**The strain along [100] under uniaxial stress at which FeCoB2 (Amm2) reaches a target Fermi velocity**

At which strain along [100] under uniaxial stress does the Fermi velocity of FeCoB2 (Amm2) come to 2.10 ×10⁵ m/s, within 0.01 ×10⁵ m/s? Calculations with LDA, run in SIESTA, are used to find out. The geometries come from an earlier relaxation with PBE. Calculations are available only at -2, -1, 0, +1 and +2 %.

A first run at 0 % yields 2.02 ×10⁵ m/s. This is too low, and a single run does not show which way to move, so a second run is made at -1 %. It gives 2.07 ×10⁵ m/s. A straight line through the last two runs reaches the target at about -1.6 %. The nearest available setting is -2 %, which gives 2.10 ×10⁵ m/s. This lies within the tolerance, so the search ends here.